Calculations with rVV10, run in Quantum ESPRESSO, are used to find the strain along [110] under uniaxial stress at which PdRh (P4/mmm) has a Fermi velocity of 3.526 ×10⁵ m/s to within 0.009 ×10⁵ m/s. Before the calculations, the structures were relaxed using PBEsol. Only the following settings can be calculated: -3.6, -2.4, -1.2 and 0 %.

First run: 3.579 ×10⁵ m/s at 0 %.
An extreme setting was tried first and gave too high a value. The remaining options all lie on one side, so −1.2 % comes next: 3.520 ×10⁵ m/s.
That is close enough to 3.526 ×10⁵ m/s, and the search finishes here.